We want the biaxial strain in the (001) plane that brings the in-plane stress of BAs (zinc blende) to -4.510 GPa. A deviation of up to 0.800 GPa is accepted. The runs use r2SCAN, in GPAW 26.7.0. Calculations can be run at -2.4, -1.2, +1.2 and +2.4 %, and at no other setting.

A first calculation at +2.4 % gives 7.184 GPa. So far the value is too high. Since more stretching needs more tensile stress, the search moves to +1.2 %. The result is 3.763 GPa. Fit a straight line to the last two points. It meets the target at about -1.7 %. So the next run is at -1.2 %, the nearest setting, and gives -4.128 GPa. That is close enough to -4.510 GPa. The search stops after three runs.